## Finding the biaxial strain in the (11-20) plane that gives SiSn (R-3m) the wanted mean nearest-neighbour distance

We seek the biaxial strain in the (11-20) plane at which SiSn (R-3m) attains a mean nearest-neighbour distance of 2.48 Å to within 0.01 Å, determining it through PBE calculations in CP2K. Because runs can be performed only at -1, 0, +1 and +2 %, the discussion that follows is confined to these settings.

At 0 %, the initial calculation yields 2.50 Å.

The result so far was too high, and since stretching a crystal usually moves its atoms apart, the next run used -1 %, which gave 2.48 Å. This lies within the tolerance, and the search ended there.